### A search among crystals of two elements for a prescribed effective electron mass

Which of 8 crystals of two elements has an effective electron mass of 0.35 mₑ, within 0.01 mₑ? The candidates are calculated one by one with LDA in Quantum ESPRESSO. The crystal structures used here had previously been relaxed with PBE+D3(BJ).

The table below gives, for each candidate, the band gap from earlier calculations.

| candidate | band gap (eV) |
|---|---|
| CdCl2 (R-3m) | 3.10 |
| MoSe2 (P6_3/mmc) | 0.68 |
| ZnCl2 (R-3m) | 3.89 |
| SiS2 (Ibam) | 2.41 |
| SbI3 (R-3) | 1.90 |
| MoS2 (P6_3/mmc) | 0.69 |
| AsI3 (R-3) | 1.91 |
| WS2 (P6_3/mmc) | 0.81 |

Among crystals of two elements, a larger band gap has mostly gone with a smaller effective electron mass in earlier results, and the search makes use of this.

The first crystal calculated is WS2, with the result 0.48 mₑ.

With the value too high, SbI3 is chosen next for its larger band gap of 1.90 eV. Its result is 0.45 mₑ.

This is too high, so a crystal with a larger band gap is taken next: SiS2, whose band gap is 2.41 eV. It gives 0.87 mₑ.

The result for SiS2 moved away from the target, contrary to the rule of thumb, so the band gap is evidently not the only factor. The search continues. As the value exceeds the target, the next candidate is chosen with a larger band gap. This is ZnCl2 (3.89 eV), which yields 0.34 mₑ.

The result matches the target of 0.35 mₑ, so this is the crystal that was looked for.